## Point defects in crystals that contain iron screened for a target defect formation energy

Which of 16 point defects in crystals that contain iron has a defect formation energy of 0.51 eV, within 0.10 eV? The defect formation energy is calculated with PET-OMat-S in UPET, one candidate at a time. For reference, the maximum shift of a host atom of each candidate, known from previous calculations, is tabulated here.

| candidate | crystal structure | defect | max. shift of a host atom (Å) |
|---|---|---|---|
| GaFe3Co4 | P4/mmm | Ga-on-Fe antisite (site 3 of 3), cell of 32 atoms | 0.030 |
| Nb2FePtSn2 | I-42d | Nb-on-Fe antisite, cell of 24 atoms | 0.154 |
| FeIr3 | Cu3Au type | Ir vacancy, cell of 31 atoms | 0.028 |
| FeCo2Ni4Pt | P-4m2 | Co-on-Fe antisite, cell of 32 atoms | 0.019 |
| Fe2MoB4 | Immm | B vacancy (5-fold site), cell of 34 atoms | 0.084 |
| FeCoNi | I4mm | Co-on-Fe antisite, cell of 27 atoms | 0.026 |
| Fe8Co3Ni | Pm-3m | Ni-on-Co antisite, cell of 24 atoms | 0.025 |
| FeSbAs | Pmn2_1 | Fe vacancy, cell of 23 atoms | 0.134 |
| FeCo2Ge | Heusler | Fe vacancy, cell of 31 atoms | 0.058 |
| Cs2CdFeC6N6 | Fm-3m | C-on-N antisite, cell of 32 atoms | 0.151 |
| FeAs2 | Pnnm | Li interstitial, cell of 25 atoms | 0.286 |
| CaFe2As2 | I4/mmm | As vacancy, cell of 24 atoms | 0.279 |
| Ga4FeAgSe8 | C2 | Se vacancy (site 2 of 4), cell of 27 atoms | 0.705 |
| ScTaFe3Pt3 | P-4m2 | Fe-on-Pt antisite (next to 4 Fe, 4 Pt and 4 Sc), −1% biaxial strain in the (001) plane, cell of 32 atoms | 0.052 |
| Fe7Ni | Cmmm | Ni vacancy, cell of 31 atoms | 0.100 |
| FeCo2Si | Heusler | Co vacancy, cell of 31 atoms | 0.159 |

The selection was guided by earlier results for point defects in crystals that contain iron, according to which those with a larger maximum shift of a host atom mostly have a higher defect formation energy.

The C-on-N antisite in Cs2CdFeC6N6 is calculated first: 3.69 eV.

Too high. Next is the Co-on-Fe antisite in FeCo2Ni4Pt, whose maximum shift of a host atom is smaller (0.019 Å). Result: 0.20 eV.

From a straight line through the latest two points, a maximum shift of a host atom of about 0.031 Å is expected. The Ga-on-Fe antisite in GaFe3Co4 (0.030 Å) is calculated next: -0.25 eV.

Departure from the rule of thumb at the Ga-on-Fe antisite in GaFe3Co4: the result moved away from the target. More than the maximum shift of a host atom is involved. The search is continued. Since the result is too low, the Fe vacancy in FeSbAs follows, its maximum shift of a host atom being larger at 0.134 Å. It gives 1.42 eV.

By the linear estimate, the maximum shift of a host atom should be about 0.077 Å. Nearest among the remaining crystals: the B vacancy in Fe2MoB4, 0.084 Å, giving 0.64 eV.

The target corresponds, by a straight line through the two latest results, to a maximum shift of a host atom of about 0.076 Å. The Fe vacancy in FeCo2Ge is closest at 0.058 Å. It gives 0.55 eV.

This crystal is the one sought, and the search ends here.